The aim is to find the share of Te replaced by Se that gives CdTe (zinc blende) a mean nearest-neighbour distance of 2.65 Å, to within 0.01 Å. Runs with LDA in SIESTA settle the question. Runs are available only at the following settings: 0, 25, 50, 75 and 100 %.

A first run at 100 % yields 2.59 Å. A first run at the edge of the range gave too low a value. There is nothing further out to try, so the search moves inward to 75 %, which yields 2.62 Å.

The last two runs, joined by a straight line, give an estimate of about 50 %. The next run therefore goes to 50 %, the nearest available setting, giving 2.65 Å. That is within the tolerance of the target, so the search ends after three runs in total.